Among 14 films with (001) faces that contain oxygen, I want one whose band gap is 0.57 eV, within 0.10 eV. I run PBEsol in VASP, one candidate after another.

Each candidate's mean nearest-neighbour distance, taken from earlier calculations, is shown below.

| candidate | crystal structure | film | mean nearest-neighbour distance (Å) |
|---|---|---|---|
| MgGeO3(001) | C2/m | 18.7 Å | 1.8746 |
| ZnSnO3(001) | C2/m | 17.7 Å | 1.9534 |
| SbO2(001) | C2/c | 6.5 Å | 1.9551 |
| SnO2(001) | rutile | 8.0 Å | 2.0091 |
| MnO(001) | rock salt | 8.7 Å | 2.1711 |
| Sr2CuO4(001) | – | 12 Å, Sr at the surface | 2.0859 |
| BaO2(001) | I4/mmm | 10.3 Å | 1.8753 |
| NaLaO2(001) | I4_1/amd | 11.4 Å | 2.3728 |
| Ge3Sn2O10(001) | – | 7 Å, Sn at the surface | 1.9081 |
| CaTiO3(001) | Pnma | 10.7 Å | 1.9499 |
| ZnSi2SnO6(001) | C2/c | 7.7 Å | 1.6996 |
| TaNO(001) | C2/m | 19.2 Å | 1.9402 |
| NaIO4(001) | I4_1/a | 5.9 Å | 1.8949 |
| LiAlO2(001) | P4_12_12 | 6.3 Å | 1.7406 |

For films with (001) faces that contain oxygen, I know from earlier results that the band gap is mostly smaller when the mean nearest-neighbour distance is larger. I pick candidates accordingly. I begin with MnO(001) and get a band gap of 0.00 eV. Too low a result was obtained, and the next candidate, Sr2CuO4(001), was picked for its smaller mean nearest-neighbour distance of 2.0859 Å. Its result is 0.00 eV. Below target. The next choice is SnO2(001), with a smaller mean nearest-neighbour distance of 2.0091 Å, giving 0.54 eV. So this is the one, and I stop here.